**A set minimum direct gap sought among crystals of space group C2/c that contain oxygen**

Calculations with PBEsol in GPAW were run on 10 crystals of space group C2/c that contain oxygen, one at a time, to find one whose minimum direct gap reached 1.6 eV within 0.1 eV. Known from previous calculations, the formation energy of the candidates was as follows.

```
candidate  formation energy (eV/atom)
Zn2Te3O8                        -1.25
LaBiO4                          -2.05
LuTaO4                          -3.27
SrZnSi2O6                       -2.63
CaSn2O5                         -2.01
Al2Ge2O7                        -2.28
MgZnSi2O6                       -2.50
CaZnSi2O6                       -2.64
V2O5                            -2.23
In2O3                           -1.42
```

The next candidate was chosen using earlier results for crystals of space group C2/c that contain oxygen, in which a higher formation energy mostly came with a smaller minimum direct gap.

A first calculation on In2O3 gave a minimum direct gap of 1.3 eV.

Below target, so the search went to CaSn2O5, whose formation energy of -2.01 eV/atom is lower. Result: 1.6 eV.

The value fell within the tolerance, so the search ended with this crystal.